**The pressure that gives NbBr2Cl2 (Cm) a chosen lattice parameter c**

The task is to find the pressure that brings the lattice parameter c of NbBr2Cl2 (Cm) to 8.249 Å, within 0.020 Å. Each run uses PBE+D3(BJ) in GPAW. Only the settings 0, 1.5, 3 and 6 GPa are available for this search.

The first run, at 6 GPa, gives 7.985 Å. The value so far is too low. Since pressure usually shortens the lattice parameters, the search moves to 1.5 GPa, which gives 8.260 Å. The search stops at 1.5 GPa, which gives 8.260 Å and so meets the target. It needed two runs.